Which of 10 crystals of space group P3m1 that contain germanium has a minimum direct gap of 0.7 eV, within 0.1 eV? The minimum direct gap is calculated with PBE in VASP 6.6.1 for one candidate at a time. The crystal structures were relaxed beforehand with PBEsol. The mean atomic mass of each candidate is already known:

```
candidate	mean atomic mass (u)
Ge2SnSe3	83.5
Si2Ge	42.9
Hf2SiGeO8	48.8
MgZnGeO3	35.1
Zr2SiGeO8	34.3
Ge2SnS3	60.0
SiGe	50.4
Si7Ge5	46.6
Si3GeO8	23.7
GeSiC2	31.2
```

Guide for the choice: in earlier results on crystals of space group P3m1 that contain germanium, those with a higher mean atomic mass mostly had a smaller minimum direct gap.

Candidate 1, Ge2SnSe3: minimum direct gap 0.2 eV. Below target. SiGe, whose mean atomic mass is lower at 50.4 u, gives 0.8 eV. With a target of 0.7 eV, this crystal meets the criterion, and no further crystals are needed.